Adjustment of strain along [100] under uniaxial stress to reach a chosen volume per atom for YbSi (Cmcm)

For YbSi (Cmcm), the strain along [100] under uniaxial stress is sought at which the volume per atom comes to 22.345 Å³, with a tolerance of 0.010 Å³. Each run uses r2SCAN+D3(BJ) as implemented in VASP. The available runs are restricted to the settings -0.8, 0, +0.8 and +1.6 %.

The first run, at 0 %, gives 22.430 Å³. It is known that stretching a crystal usually gives it more volume. With the present value too high, the appropriate next setting is -0.8 %, and it gives 22.341 Å³. The value is within the tolerance of the target, so the search stops here, after two runs in total. From interpolation between the runs, exactly 22.345 Å³ corresponds to a setting of about -0.764 %.